# Screening crystals that contain iron by density

Which of 14 crystals that contain iron has a density of 8.726 g/cm³, within 0.200 g/cm³? The density is calculated with PBEsol in VASP 6.6.1, one candidate at a time.

Each candidate's mean atomic mass, known beforehand, is given below.

| candidate | structure | mean atomic mass (u) |
|---|---|---|
| NbFe6Sn6 | P6/mmm | 87.7 |
| BaLaFe2O6 | Fm-3m | 48.4 |
| MnFeCoPt | P4mm | 91.2 |
| La2FeBiO6 | R-3 | 63.9 |
| FeCo6RuSi8 | R3 | 45.9 |
| Fe2P2O7 | C2/m | 26.0 |
| Fe4PbAs | P4mm | 84.3 |
| YFeO3 | cubic perovskite | 38.5 |
| Mn2Fe2Ni3Pd | P4mm | 63.0 |
| AlGaFe2Co4 | P4/mmm | 55.5 |
| Fe3NiPtRu | P4mm | 87.1 |
| FeMoB2 | Pmc2_1 | 43.4 |
| NbFeSb | half-Heusler | 90.2 |
| Fe2Co2Ni3Pd | Pmm2 | 64.0 |

In earlier results for crystals that contain iron, mean atomic mass and density mostly rise together. A candidate with a higher mean atomic mass is therefore expected to have a higher density.

1. Starting with FeMoB2 gives 7.912 g/cm³.
2. Since the value is too low, BaLaFe2O6 is tried next for its higher mean atomic mass of 48.4 u. It gives 7.011 g/cm³.
3. The result for BaLaFe2O6 moved away from the target, against the rule of thumb. So the mean atomic mass is not all that counts. The search continues. Since the value is too low, Fe2Co2Ni3Pd is tried next for its higher mean atomic mass of 64.0 u. It gives 9.503 g/cm³.
4. A straight line through the last two results puts the target at a mean atomic mass of about 59.1 u. AlGaFe2Co4 comes nearest among those left, at 55.5 u, and gives 8.271 g/cm³.
5. The last two results, joined by a straight line, reach the target at a mean atomic mass of about 58.6 u. Of those left, Mn2Fe2Ni3Pd (63.0 u) is closest. It gives 8.800 g/cm³.

This crystal meets the target of 8.726 g/cm³, and the search ends after five runs.